### Finding a crystal with a target band gap among crystals that contain indium

Our question is which of 14 crystals that contain indium has a band gap of 0.463 eV, allowing a tolerance of 0.060 eV. We calculate the band gap with PBE+D2 in Quantum ESPRESSO, one candidate after another. For these calculations we started from crystal structures that had been relaxed with PBE.

The table below gives the mean atomic mass of each candidate, a value we already know before the search begins.

\begin{tabular}{lrr}
\hline
candidate & structure & mean atomic mass (u) \\
\hline
Y2GaInN4 & P-42m & 52.30 \\
AlGa5In2As6N2 & Cm & 67.67 \\
GaIn3O6 & R3 & 51.02 \\
Zn3AlInO6 & R3m & 39.45 \\
In2Ge2O7 & C2/m & 44.26 \\
Sc3InN4 & Pm-3m & 38.21 \\
AlGaIn2Sb4 & R3m & 101.67 \\
Ga4In2As3P3 & P3m1 & 68.85 \\
In2O3 & R-3c & 55.53 \\
InS & Pnnm & 73.44 \\
Sc3InN4 & C2/m & 38.21 \\
AlIn2BN4 & Cm & 40.43 \\
In2AsP & R-3m & 83.88 \\
Al5GaIn2As6N2 & Cm & 56.99 \\
\hline
\end{tabular}

We can let earlier results guide the search. Among crystals that contain indium, those with a higher mean atomic mass have mostly shown a smaller band gap. The first candidate is Zn3AlInO6, and the calculation gives a band gap of 1.309 eV. To bring the value down toward the target, we pick a crystal with a higher mean atomic mass, namely AlGa5In2As6N2 with 67.67 u. It yields 0.000 eV. From a linear estimate based on the last two results, the target lies at a mean atomic mass of about 57.69 u. Among those left, Al5GaIn2As6N2 is nearest (56.99 u) and gives 0.000 eV. Since the result is too low, the next candidate should have a lower mean atomic mass. In2Ge2O7, at 44.26 u, gives 1.777 eV. A linear estimate from the last two results gives a mean atomic mass of about 53.67 u. The closest remaining candidate is Y2GaInN4, at 52.30 u. The result is 0.466 eV. Y2GaInN4 meets the target with 0.466 eV, so the search ends after five runs.